For 14 crystals of space group P-3m1, the aim was to find one with an elastic constant C13 of 44 GPa, within 6 GPa. The elastic constant C13 was obtained one candidate at a time, with SevenNet-l3i5 in SevenNet 0.13.0. From earlier calculations, the following values of mean nearest-neighbour distance are available for the candidates:

| candidate | mean nearest-neighbour distance (Å) |
|---|---|
| CaMg2Bi2 | 3.023 |
| Nb4BPTe2 | 2.518 |
| TaAlN2 | 2.102 |
| SrSn2Sb2 | 3.027 |
| La2ScIn9 | 3.223 |
| Zr3HfTi2N6 | 2.216 |
| TiAl2PbO6 | 1.922 |
| LaYFe2O6 | 2.044 |
| SrCd2F6 | 2.376 |
| Zr3Mo3Si2C4 | 2.287 |
| Al2PbC2 | 2.225 |
| Ag8O3F | 2.351 |
| Hf2TaC3 | 2.281 |
| HfNb2C3 | 2.270 |

Among crystals of space group P-3m1, earlier results indicate that the elastic constant C13 is mostly lower where the mean nearest-neighbour distance is larger. This served as a guide in the search.

1. A value of 17 GPa was obtained for SrSn2Sb2, the first candidate.
2. Too low a result was obtained, and the next candidate, CaMg2Bi2, was picked for its smaller mean nearest-neighbour distance of 3.023 Å. Its result is 26 GPa.
3. To bring the result up, Nb4BPTe2 was taken next, as its mean nearest-neighbour distance of 2.518 Å is smaller. It gave 133 GPa.

The search has been stopped without a match. From the results so far and the rule that guided the search, the wanted crystal should have a mean nearest-neighbour distance between 2.518 Å and 3.023 Å, but none of the untried candidates falls in that range. The closest result was that of CaMg2Bi2, with 26 GPa.